Finding the share of Al replaced by In that gives AlN (rock salt) a chosen band gap

This example asks at which share of Al replaced by In the band gap of AlN (rock salt) equals 1.164 eV, to within 0.200 eV. We answer it by calculations in GPAW with PBEsol. Calculations are available only at the following settings: 0, 25, 50 and 75 %.

A first run at 25 % yields 1.914 eV. This is too high, and a single run does not show which way to go. So a second run is made at 0 %. It gives 4.461 eV. The direction was wrong, so we go the other way, to 50 %. The result is 1.245 eV. This is within the tolerance of the target, so the search ends here.